Using LDA in SIESTA 5.4.2, we work through 9 crystals that contain rhenium, one at a time, in search of a formation energy of -0.56 eV/atom within 0.03 eV/atom. The following table shows the mean nearest-neighbour distance of each candidate, taken from earlier calculations.

| candidate | mean nearest-neighbour distance (Å) |
|---|---|
| ReSeS (P-3m1) | 2.423 |
| ReSnSe4 (P-6m2) | 2.638 |
| Mn2ReSi (Heusler) | 2.458 |
| ReW2MoSe8 (Pm) | 2.535 |
| Rh5Re3 (Pmm2) | 2.648 |
| ScRe6Ge6 (P6/mmm) | 2.615 |
| PtReS4 (P2/m) | 2.361 |
| ReW2O9 (P-3m1) | 1.870 |
| ReTe2 (CdI2 type) | 2.691 |

Among crystals that contain rhenium, a larger mean nearest-neighbour distance mostly goes with a higher formation energy, according to earlier results. The search uses this to pick the next candidate.

For the first candidate, ReW2O9, the calculation yields -2.38 eV/atom. This is too low, so we turn to a crystal with a larger mean nearest-neighbour distance: Mn2ReSi, with 2.458 Å, which gives -0.24 eV/atom. From a linear estimate through the last two results, the target lies at a mean nearest-neighbour distance of about 2.370 Å. The closest remaining crystal, PtReS4 (2.361 Å), gives -0.55 eV/atom. The result matches the target within the tolerance, which identifies this crystal as the one sought.